The task is to find, among 12 crystals that contain sulfur, a crystal with a density of 3.5 g/cm³ within 0.1 g/cm³. We calculate one candidate after another with PBEsol, using GPAW. We already know the mean atomic mass of all candidates, as the following table shows.

| candidate | structure | mean atomic mass (u) |
|---|---|---|
| HfS2 | fluorite | 80.87 |
| AlMo4S8 | F-43m | 51.33 |
| HfVS4 | P-4m2 | 59.61 |
| Ga2In6Te6SeS | P1 | 106.56 |
| CsInP2S6 | Imm2 | 50.20 |
| K2LiVS4 | Fddd | 33.04 |
| Cu3SeS2 | P-6m2 | 55.62 |
| Ba3SnS4 | Pm-3m | 82.37 |
| Zn5TeSeS3 | C222_1 | 62.97 |
| WS2 | Pnma | 82.65 |
| CdZnS2 | R-3m | 60.48 |
| MgCd3TeSe2S | Pm | 84.89 |

Earlier results show a trend for crystals that contain sulfur. When their mean atomic mass is higher, their density is mostly higher as well, so I let this guide the choice. The search opens with HfVS4, which gives 5.5 g/cm³. With the result above the target, we turn to a lower mean atomic mass. The candidate K2LiVS4 has a mean atomic mass of 33.04 u and gives 2.2 g/cm³. A straight line through the last two results places the target at a mean atomic mass of about 43.51 u. Of the remaining candidates, CsInP2S6 comes closest (50.20 u), and it gives 3.2 g/cm³. We fit a straight line to the last two results and obtain a mean atomic mass of about 55.35 u for the target. The closest remaining candidate, Cu3SeS2 with 55.62 u, gives 5.3 g/cm³. The last two results suggest, by a straight line, a mean atomic mass of about 50.97 u for the target. Among the candidates left, AlMo4S8 (51.33 u) is nearest, and its result is 4.9 g/cm³. The search toward the target of 3.5 g/cm³ ends without a match. Based on the results and the rule I follow, the mean atomic mass should lie between 50.20 u and 51.33 u, but none of the candidates I have not yet tried falls there. The closest value belongs to CsInP2S6: 3.2 g/cm³.